To find the biaxial strain in the (0001) plane at which the volume per atom of Co2Ni2Pt (R3m) comes to 11.63 Å³ (within 0.03 Å³), I ran EAM calculations in LAMMPS. The available runs are at -1.2, 0, +1.2 and +2.4 %, and computing at any other setting was not possible.

Starting at 0 %, the result is 11.79 Å³. So far the result is too high, and stretching a crystal usually gives it more volume. That points to -1.2 %, and running it gave 11.62 Å³. That is within tolerance of the target, so the search stops here.